For PbS (CsCl type), we want to find the pressure at which the mean nearest-neighbour distance comes to 3.076 Å, within 0.004 Å. We answer this with calculations using vdW-DF3-opt1 in Quantum ESPRESSO 7.5. Before we look for an answer, keep in mind that calculations can only be run at a fixed set of settings, namely 0, 1.5, 3 and 6 GPa.

To start, we run the calculation at 0 GPa. It gives 3.124 Å. At this point the result is too high. Here a basic fact helps us: pressure usually brings the atoms closer together. Following it, we choose 3 GPa for the next run and obtain 3.078 Å. This is within the tolerance, so we stop. In total the search needed two runs.